### Choosing the strain along [001] under uniaxial stress that gives PtSi (Pnma) a target volume per atom

The strain along [001] under uniaxial stress is varied until the volume per atom of PtSi (Pnma) lies within 0.01 Å³ of 15.41 Å³. The volume per atom is obtained with PBE in VASP 6.6.1. Only the settings -1.6, -0.8, 0, +0.8 and +1.6 % are available for calculation.

Run 1 is at −1.6 % and gives 15.30 Å³. The last result was too low. The relevant physical fact is that stretching a crystal usually gives it more volume. Accordingly, −0.8 % was chosen next. This run gave 15.33 Å³. Drawing a straight line through the last two runs gives about +1.33 %. At +1.6 %, the nearest available setting, the result is 15.45 Å³. A straight line through the last two runs reaches the target at about +0.80 %. The nearest available setting is +0.8 %, which gives 15.41 Å³. The target is met within the tolerance. The search ends with this run.